Target: a distance to the site's neighbours of 2.8592 Å for CuAuSn2 (P-3m1), within 0.0010 Å. The share of Au replaced by Hg is varied. Runs use PBEsol in VASP. Runs are available only at 0, 11.11, 16.67 and 25 %.

First run: 16.67 %, giving 2.8568 Å. That is too low. One run does not show which way to go. A second run is made at 11.11 %. It gives 2.8496 Å.

The value moved the wrong way. Going to the other side, at 25 %, gives 2.8596 Å. That is close enough to 2.8592 Å. Search done after three runs. An interpolation between the runs puts exactly 2.8592 Å at about 23.81 %.

For reference, the table repeats all runs in the order they were carried out.

```
share replaced (%)  mean distance to neighbours (Å)
16.67                                        2.8568
11.11                                        2.8496
25                                           2.8596
```